Which share of In replaced by Al brings the mean nearest-neighbour distance of YIn3N4 (R-3m) to 2.14 Å, within 0.01 Å? Calculations with PBEsol, carried out in VASP, settle this. Runs are possible at 0, 33.3, 50, 83.3 and 100 % and at no other setting.

At 0 %, the calculation yields 2.35 Å.

With the first run at the edge of the range and its value too high, one side of the range is closed. The next run is at 33.3 %. Its value is 2.26 Å.

A straight line through the last two runs reaches the target at about 78 %. The nearest available setting is 83.3 %, and it gives 2.14 Å.

This meets the target of 2.14 Å within the tolerance. The search stops after three runs.